This search went through 12 crystals that contain platinum to find one with a density of 9.1 g/cm³, within 0.2 g/cm³, with the density obtained for each candidate in turn from PBEsol calculations in GPAW 26.7.0. The mean atomic mass of each candidate was already known and is listed below.

| candidate | mean atomic mass (u) |
|---|---|
| ZrHfAlPt (F-43m) | 122.9 |
| Pt2SiGe3 (Cm) | 106.0 |
| SrPt2As2 (P4/nmm) | 125.5 |
| Al2PtMo (P4/mmm) | 86.2 |
| Mn3Fe2Pt (P-3m1) | 78.6 |
| Rb4TiPtCl12 (P-3m1) | 56.1 |
| Al2InPt (P-3m1) | 91.0 |
| PtRhIr2 (P4mm) | 170.6 |
| Al4Ni3Pt (Cmmm) | 59.9 |
| Mn2FePt (F-43m) | 90.2 |
| NiPtMo2 (Pmmm) | 111.4 |
| Pt3SnTe8 (P2/m) | 143.7 |

The choice of the next candidate followed earlier results for crystals that contain platinum, in which a higher mean atomic mass was mostly accompanied by a higher density.

We started with Rb4TiPtCl12, which gave 3.5 g/cm³.

The value fell short of the target, so the search turned to a crystal with a higher mean atomic mass, Pt2SiGe3 at 106.0 u. The result was 9.0 g/cm³.

This was the crystal in question, found after two runs.